We want the thickness of a film with (11-20) faces at which the band gap of Be2CdHgS4 (P3m1) comes to 1.60 eV, give or take 0.04 eV. Calculations with PBEsol in VASP should tell us. We can run the calculations at 3.7, 5.6, 7.5 and 9.3 Å and at no other settings.

Our first run is at 7.5 Å. It comes out at 1.84 eV. Too high so far. One run is not enough to know which way to go, so a second one at 3.7 Å follows, giving 2.43 eV.

Wrong direction. We turn around and run 9.3 Å, which gives 1.60 eV. Close enough to the target of 1.60 eV, so we are done after three runs.